I look among 12 crystals that contain carbon for one with a shear modulus of 205.8 GPa, within 5.0 GPa. Each candidate is calculated separately with PBEsol in the unnamed code.

Here is the formation energy of each candidate, as known from previous calculations.

| candidate | structure | formation energy (eV/atom) |
|---|---|---|
| HfV3CN3 | P4mm | -1.10 |
| Ta4NbC4 | I4/m | -0.70 |
| Si2SnC | P31m | 0.32 |
| SiC | C2/m | 0.21 |
| TiVC | R3m | -0.58 |
| Ti3SiC2 | P6_3/mmc | -0.93 |
| Ta2C | P-31m | -0.62 |
| Mn6AlCuC2 | P4/mmm | -0.08 |
| Ti4C3N | Pm-3m | -1.21 |
| TaRuWC | P-6m2 | -0.22 |
| HfTi3CN3 | Pm-3m | -1.68 |
| HfTiC2 | I4_1/amd | -0.91 |

Earlier results for crystals that contain carbon show that those with a higher formation energy mostly have a lower shear modulus. I use this to choose the next candidate.

Starting with HfTiC2, I find 182.4 GPa. This is too low, so I take a crystal with a lower formation energy next: Ti4C3N, whose formation energy is -1.21 eV/atom. It gives 207.9 GPa. This is the crystal I was after, which ends the search.